### Finding a target in-plane Young's modulus among sheets that contain selenium

This memo tracks a search through 12 sheets that contain selenium for an in-plane Young's modulus of 39 N/m, within 2 N/m. Each candidate is run separately with PET-MAD-S 1.6 in UPET 0.3.1.

Earlier calculations give the following mean nearest-neighbour distance for each candidate.

| candidate | mean nearest-neighbour distance (Å) |
|---|---|
| W2SeS3 | 2.43 |
| Hf3Se5S | 2.61 |
| WSe2 | 2.54 |
| In2TeSe | 2.72 |
| AlGa2In3Se3S3 | 2.49 |
| TiSeS | 2.46 |
| PtSe2 | 2.52 |
| TaSe2 | 2.60 |
| HfSe2 | 2.67 |
| ZrTeSe | 2.77 |
| AlGaSe2 | 2.44 |
| Al2GaIn3Se3S3 | 2.48 |

Within sheets that contain selenium, the in-plane Young's modulus is mostly lower when the mean nearest-neighbour distance is larger, based on earlier results. We lean on that here.

First up is AlGa2In3Se3S3, with an in-plane Young's modulus of 64 N/m.

Above target, so on to TaSe2, where the mean nearest-neighbour distance is larger (2.60 Å). It gives 68 N/m.

The result for TaSe2 goes the opposite way from what the rule of thumb suggests. Clearly more than mean nearest-neighbour distance is at play here. We keep going. Since the value is too high, we try In2TeSe, which has a larger mean nearest-neighbour distance of 2.72 Å. Result: 46 N/m.

Linear estimate from the last two results: a mean nearest-neighbour distance of about 2.76 Å. Among the candidates left, ZrTeSe is closest (2.77 Å) and gives 39 N/m.

This is the crystal we were looking for, so the search stops after four runs.